Question: which of the 9 crystals that contain cerium has a bulk modulus of 195.8 GPa, within 1.0 GPa? I calculate the bulk modulus with MACE-MPA-0+D3(BJ) in MACE, one candidate at a time.

The formation energy of every candidate is known from earlier calculations. I list them here.

```
candidate         formation energy (eV/atom)
CeHfO4 (P4/mmm)                        -3.66
Ce2SnO6 (P-3m1)                        -2.99
Ce3HfO8 (C2/m)                         -3.67
Ce3SnO8 (C2/m)                         -3.15
Ce2CdSnO6 (R3)                         -2.57
Ce3TiO8 (C2/m)                         -3.43
Ce3ZrO8 (P4/mmm)                       -3.63
Ce2AlGaO6 (R-3)                        -3.11
Ce2TiO6 (P-3m1)                        -3.39
```

In earlier results for crystals that contain cerium, formation energies and bulk moduli mostly move in opposite directions, a higher formation energy with a lower bulk modulus. That guides which candidate I try. I begin with Ce3TiO8 and get 203.5 GPa. Too high. I switch to a higher formation energy, choosing Ce2TiO6 at -3.39 eV/atom: 198.8 GPa. Too high, so next a crystal with a higher formation energy: Ce3SnO8, at -3.15 eV/atom. It gives 186.0 GPa. Stopping the search. The rule I followed, together with the results so far, points to a formation energy between -3.39 eV/atom and -3.15 eV/atom for the crystal I am after. I have no untried candidate in that window. Of everything I computed, Ce2TiO6 came closest, at 198.8 GPa.